PBEsol calculations in VASP are used to find the biaxial strain in the (001) plane at which MnRh2O4 (spinel) has a volume per atom of 11.122 Å³, to within 0.020 Å³. The available settings are -2.4, -1.2, 0, +1.2 and +2.4 %, and no runs can be made at other values.

Initial setting −2.4 % gives 10.920 Å³.

The last result is too low, and stretching a crystal usually gives it more volume. The next run therefore uses 0 % and gives 11.124 Å³.

This meets the target within the tolerance, and no further runs are needed.